At what pressure does the Fermi velocity of SnTe (CsCl type) come to 8.91 ×10⁵ m/s, within 0.20 ×10⁵ m/s? To find out, calculations were run with PBEsol in Elk 10.4.9. Structural relaxation was done separately, with r2SCAN, before the properties were calculated. Calculations are available only at the settings 0, 2, 4 and 8 GPa.

At 8 GPa, the first calculation yields 9.41 ×10⁵ m/s. First run: extreme setting, value too high. Only the settings on one side remain, so 4 GPa comes next. Result: 8.46 ×10⁵ m/s. Between the neighbouring settings 4 GPa and 8 GPa, the result passes the target of 8.91 ×10⁵ m/s, but neither setting gives a value within the tolerance. The closest result, 8.46 ×10⁵ m/s, belongs to 4 GPa. A linear estimate between the two puts the target at about 5.9 GPa.